To find the strain along [010] under uniaxial stress that gives Ta2WC3 (C2/m) a transverse strain of 0.4 % (within 0.1 %), we ran a series of PBEsol calculations in the unnamed plane-wave code. For this question, the choice is limited to -2.4, -1.2, +1.2 and +2.4 %, since those are the only settings at which runs are possible.

Run 1 is at +1.2 % and yields -0.3 %.

At this point the result is too low. It is known that a crystal that is stretched in one direction usually shrinks across it. Following that, the next run uses -1.2 %, and the value there is 0.4 %.

That result is close enough to the target, and the search ends.